Screening crystals of space group P4/mmm that contain oxygen by volume per atom

The question is which of 8 crystals of space group P4/mmm that contain oxygen has a volume per atom of 13.5 Å³, within 0.1 Å³. We calculate the volume per atom one candidate at a time with SevenNet-0 in SevenNet 0.13.0. Here is the known mean atomic mass for every candidate.

```
candidate,mean atomic mass (u)
Ba3HfSn2O9,65
Sr2HfRuO6,55
La2NiSiO6,46
LaTiTeO2,69
SrFeCO2,37
Sr2TiNbO6,41
La2PdSiO6,51
La2PtSiO6,60
```

Within crystals of space group P4/mmm that contain oxygen, the volume per atom is mostly larger when the mean atomic mass is higher, based on earlier results. We lean on that here. Starting with Sr2TiNbO6, we get a volume per atom of 13.0 Å³. The result is below target, so a higher mean atomic mass is called for. La2NiSiO6 has 46 u and comes out at 11.3 Å³. The result for La2NiSiO6 moved away from the target, against the rule of thumb, so mean atomic mass is clearly not the whole story. We carry on. We fell short, so the next pick has a higher mean atomic mass. That is Sr2HfRuO6, with 55 u, giving 13.5 Å³. This is the crystal we were looking for, so the search stops after three runs.